Using VASP 6.6.1 with PBEsol, we screen 16 crystals that contain yttrium one by one for a density of 4.856 g/cm³ within 0.200 g/cm³.

Already known for all candidates is the mean atomic mass, shown below.

```
candidate	structure	mean atomic mass (u)
SmY	NiAs type	120
YVAs2	P4/mmm	72
YAl4InN6	P3m1	33
YNbO4	P-4m2	41
YAl2Ru3	P6/mmm	74
YAlO3	P3m1	33
YCdAg2	Heusler	104
Y3Sc2AlN6	Cm	39
Li3Y	Fm-3m	27
YScInN3	Cm	48
YAlGaN3	P2_1	38
YNbCu2Si4	P4mm	53
Y2Ti2S3O3	P-4m2	42
Lu2YAlO6	P4/mmm	56
CaYAsS	P4/mmm	59
YTaW2Mo2	Imm2	138
```

For crystals that contain yttrium, earlier results link a higher mean atomic mass mostly to a higher density. This guides the selection. First, YCdAg2 is calculated: 8.568 g/cm³. The value is too high. YNbCu2Si4, with a lower mean atomic mass (53 u), gives 5.650 g/cm³. From a straight line through the last two points, the target lies at a mean atomic mass near 39 u. We calculate Y3Sc2AlN6 (39 u) and obtain 5.213 g/cm³. Joining the last two results by a straight line gives a mean atomic mass of about 28 u for the target. Li3Y, with 27 u, is nearest and gives 2.011 g/cm³. The linear estimate is a mean atomic mass of about 38 u. YAlGaN3, whose mean atomic mass is 38 u, comes nearest and gives 4.952 g/cm³. This crystal fulfils the requirement, and the search is complete after five runs.